### Finding the share of Zn replaced by Cd that gives ZnS (zinc blende) a chosen volume per atom

For ZnS (zinc blende), we search for the share of Zn replaced by Cd that brings the volume per atom to 19.682 Å³, accepting any result within 0.300 Å³. All runs use LDA in Quantum ESPRESSO 7.5. Runs are available at 0, 25, 50, 75 and 100 % and at no other settings.

Starting at 50 %, we get a result of 21.091 Å³. The result is too high, but a single run says nothing about which way to go. A second run at 0 % gives 18.544 Å³. Fitting a straight line through the last two runs, we expect the target near 22 %. The closest setting available is 25 %, and there the result is 19.792 Å³. The result is close enough to the target of 19.682 Å³, and no further runs are needed.

For reference, the runs are listed below in the order in which they were made.

| share replaced (%) | volume per atom (Å³) |
|---|---|
| 50 | 21.091 |
| 0 | 18.544 |
| 25 | 19.792 |